## Screening crystals of space group Imm2 by effective hole mass

There are 11 crystals of space group Imm2 to choose from. We want one with an effective hole mass of 0.405 mₑ, give or take 0.040 mₑ. We calculate one candidate at a time with r2SCAN in the unnamed code. Earlier calculations give the minimum direct gap for each candidate. They are listed in the table below.

```
candidate    minimum direct gap (eV)
Zn4CdTeSe4                     1.209
Ba3In2S3O3                     1.363
Ga3SbAsP                       0.683
Ga2In3N5                       0.454
TiSiGeSnO8                     2.421
AlGaInP3                       1.865
Ga5AsP4                        1.853
In5AsP4                        0.790
Al2GaSb2As                     0.951
CdSiO3                         2.269
Mg2Zn2CdTe5                    1.932
```

Earlier results for crystals of space group Imm2 show a trend. Those with a larger minimum direct gap mostly have a larger effective hole mass. I used this to choose the next candidate. First we calculate Ga5AsP4. It gives 0.248 mₑ. This is too low. So we pick a crystal with a larger minimum direct gap: Mg2Zn2CdTe5, with 1.932 eV. It gives 0.381 mₑ. This result is within the tolerance, so the search is over. This is the crystal we wanted.